The volume per atom of Cs4SnPI3 (P-6m2) depends on the strain along [0001] under uniaxial stress. We seek the setting that gives 58.890 Å³, within 0.020 Å³, using calculations with PBE in Quantum ESPRESSO. Only the settings 0, +0.5, +1 and +1.5 % may be used for runs. Intermediate values are not accessible.

At +1 %, the initial run gives 58.787 Å³. Because stretching a crystal usually gives it more volume, a result that is too low tells us on which side of the current setting to look. The next run uses +1.5 % and yields 58.890 Å³. This value is close enough to 58.890 Å³, and the search is complete after two runs.